### Screening crystals that contain hafnium for a target band gap

We look for a crystal among 9 crystals that contain hafnium whose band gap is 4.446 eV, to within 0.200 eV. Each candidate is calculated in turn with PBE, using Quantum ESPRESSO. For all candidates, the mean atomic mass is known in advance. The values are as follows.

```
candidate   structure  mean atomic mass (u)
Hf2Si3C5          R3m                 50.13
HfSi2O6          C222                 36.74
ZrHfSi2        Pmc2_1                 81.47
HfW3N4           Cmmm                 98.25
Zr2Hf2C3N         R3m                 73.68
Ba4HfO6          R-3c                 74.89
HfNi             Cmcm                118.59
HfTi             C2/m                113.18
NaLaHfTiO6      F-43m                 48.43
```

The choice of candidates is guided by earlier results for crystals that contain hafnium, in which a higher mean atomic mass mostly came with a smaller band gap. A first calculation, for HfNi, yields 0.000 eV. Since the value is too low, the next candidate is NaLaHfTiO6, with a lower mean atomic mass of 48.43 u. Its result is 2.435 eV. To bring the value up, we go to a lower mean atomic mass. The candidate HfSi2O6, at 36.74 u, gives 4.934 eV. The search was stopped after three runs. Its rule, together with the values obtained, points to a mean atomic mass somewhere between 36.74 u and 48.43 u, and no untried candidate lies there. The closest result was the one for HfSi2O6, which gave 4.934 eV.